**Finding the biaxial strain in the (010) plane at which Ba3B2As4 (P2_12_12_1) reaches a target strain normal to the plane**

The strain normal to the plane of Ba3B2As4 (P2_12_12_1) should come to 0.9 %, within 0.2 %. Calculations in SevenNet with SevenNet-l3i5+D3(BJ) show at which biaxial strain in the (010) plane this happens. Runs are possible only at -2, -1, +1 and +2 %.

We start at +2 % and get −1.8 %.
The value so far is too low. Since a crystal that is stretched in a plane usually gets thinner across it, the next run uses −1 %. It gives 0.9 %.
This lies within the tolerance, so the search ends after two runs.